This search looks for the thickness of a film with (001) faces at which the density of states near the Fermi level of Ti2VC3 (Immm) equals 0.52 states/eV per atom, to within 0.01 states/eV per atom. All runs are done with r2SCAN in VASP 6.6.1. The crystal structures were relaxed beforehand with PBEsol. A run can be set up at 4.5, 9, 13.5 and 18 Å, but not at any other setting.

A first run at 18 Å gives 0.31 states/eV per atom.

An end setting was tried first, and the value it gave lies below the target. The remaining candidates are therefore all on one side. 13.5 Å is next and yields 0.33 states/eV per atom.

That step went the right way, though not far enough. A run at 4.5 Å, further in the same direction, gives 0.52 states/eV per atom.

That lies within the tolerance around the target of 0.52 states/eV per atom. The search stops here.